The biaxial strain in the (10-10) plane is sought at which CuScO2 (R-3m) has a c-axis lattice thermal conductivity at 300 K of 28.24 W/(m K), with a tolerance of 0.60 W/(m K). Calculations with PET-MAD-S 1.6 in UPET decide the question. Calculations are available only at the following settings: 0, +1, +2 and +3 %.

Run 1: at +1 %, result 35.10 W/(m K). Result above target, direction unknown. Second run at +2 %: 31.38 W/(m K). From the last two runs a linear estimate gives about +2.8 %, so the next run is at +3 %, the nearest setting to it. It returns 28.16 W/(m K). With this result the target of 28.24 W/(m K) is reached within the tolerance, and the search stops.

All runs described above are listed below in the order in which they were made.

```
strain (%)  c-axis lattice thermal conductivity at 300 K (W/(m K))
1                                                            35.10
2                                                            31.38
3                                                            28.16
```